For GaP (zinc blende), I searched for the share of Ga replaced by Al that gives an electronic permittivity of 8.10, within 0.10. The runs used PBE in VASP. I can only run it at 0, 25, 50, 75 and 100 %.

At 75 %, the first result is 8.74. This is too high. I needed a second point to see the direction. At 25 % I get 9.95. The result moved away from the target. The next run, at 100 % on the other side, gives 8.14. That is close enough to the target of 8.10, and I stopped there.